# Matching a required minimum direct gap among sheets that contain molybdenum

Among 9 sheets that contain molybdenum, which one reaches a minimum direct gap of 1.623 eV within 0.060 eV? PBE calculations in VASP 6.6.1 test one candidate at a time.

Each candidate's mean nearest-neighbour distance, as found in earlier calculations, appears in the table below.

| candidate | mean nearest-neighbour distance (Å) |
|---|---|
| Ta2MoSeS5 | 2.46 |
| HfMoSnS6 | 2.47 |
| Hg2MoO4 | 1.92 |
| WMo2S6 | 2.41 |
| WMoTe2Se2 | 2.61 |
| HfNb2MoSe4S4 | 2.52 |
| ReMoS4 | 2.40 |
| HfRe2MoSe4S4 | 2.46 |
| MoO2 | 2.04 |

Earlier results for sheets that contain molybdenum show that those with a larger mean nearest-neighbour distance mostly have a smaller minimum direct gap. This guides the choice among the candidates.

Starting with HfMoSnS6, the result is 0.313 eV. Too low, so the search moves to a smaller mean nearest-neighbour distance. The choice is MoO2, with 2.04 Å, which gives 1.743 eV. Since the value lies above the target, ReMoS4 is chosen next for its larger mean nearest-neighbour distance of 2.40 Å. It yields 0.628 eV. After three runs, no crystal has been found. The results and the guiding rule place the mean nearest-neighbour distance of the wanted crystal between 2.04 Å and 2.40 Å. None of the remaining candidates has a mean nearest-neighbour distance in this interval. The nearest value, 1.743 eV, belongs to MoO2.